The question addressed here is what share of Y replaced by Zr gives YP (rock salt) a density of states near the Fermi level of 0.16 states/eV per atom, within 0.01 states/eV per atom. It is answered by a sequence of r2SCAN calculations in GPAW 26.7.0. Calculations are available only at the following settings: 0, 6.25, 12.5 and 25 %.

At 25 %, the initial calculation yields 0.19 states/eV per atom. At the extreme setting used first, the value was too high. This leaves only the settings on one side to be tried. The run at 6.25 % gives 0.11 states/eV per atom. Linear estimation from the two latest results suggests a setting of about 18.0 %. The nearest one available, 12.5 %, returns 0.14 states/eV per atom. The target of 0.16 states/eV per atom is not reached within the tolerance at any available setting. It falls between the values obtained at 12.5 % and 25 %, which are neighbours in the list of settings. The setting 12.5 % gives the nearest value, 0.14 states/eV per atom, and linear interpolation suggests about 17.5 % for the target.